# A wanted density of states near the Fermi level among crystals of space group Cm: work so far

The question is which of 8 crystals of space group Cm has a density of states near the Fermi level of 0.58 states/eV per atom, within 0.01 states/eV per atom. I answer it by calculating the candidates one after another with PBE+rVV10L in VASP. The starting point was a set of structures relaxed earlier with PBEsol. For every candidate I already have the mean atomic mass, given in this table.

| candidate | mean atomic mass (u) |
|---|---|
| Ni4SiGe3 | 60 |
| Ta2V3CN4 | 58 |
| Ti3Ta2CN4 | 57 |
| Co4SiGe3 | 60 |
| Ti4SiGe3 | 55 |
| Ta2W3CN4 | 98 |
| Ir4SiGe3 | 127 |
| Ta2Nb3CN4 | 71 |

Earlier results for crystals of space group Cm show that those with a higher mean atomic mass mostly have a lower density of states near the Fermi level, and I used this to guide my choice. The first calculation, for Ni4SiGe3, gives 0.36 states/eV per atom. The value is too low. So the next pick is Ti4SiGe3, whose mean atomic mass is lower, at 55 u. It gives 0.83 states/eV per atom. From a linear estimate over the last two runs, the mean atomic mass should be about 58 u. The closest remaining candidate is Ta2V3CN4 at 58 u, which gives 0.46 states/eV per atom. Since the result is too low, I moved to Ti3Ta2CN4, whose mean atomic mass is lower at 57 u. The result is 0.58 states/eV per atom. With this result, I have found the crystal I was looking for, after four runs.